# Which of the crystals of space group Pmm2 has the density we are after?

Out of 13 crystals of space group Pmm2, which one comes to a density of 4.666 g/cm³, within 0.300 g/cm³? We check the candidates one after another with PET-OMat-S in UPET 0.3.1. Here is the known mean atomic mass for each candidate:

```
candidate    mean atomic mass (u)
Ti2NbNiSi8                  39.33
TiTaSi2                     71.25
LiScTeS                     52.89
Ba2HfTiO6                   59.70
Na4ZnFe3As4                 52.05
MnZn2NiTe4                  94.35
Ta3NbSi4                    93.51
V2SiSnH2                    41.78
HfTi4Ta3Si8                 71.09
TaWCN                       97.70
Ta2Nb2CN2                   83.96
Mg3SbAs                     53.92
ZnPbSbP                    106.33
```

Among crystals of space group Pmm2, a higher mean atomic mass has mostly gone together with a higher density in earlier results. That helps decide which candidate to try.

First up is Ta2Nb2CN2, and its density is 11.359 g/cm³. The value lies above the target. A crystal with a lower mean atomic mass should help, so Ti2NbNiSi8 (39.33 u) is next, giving 4.605 g/cm³. Ti2NbNiSi8 meets the target with 4.605 g/cm³, after two runs.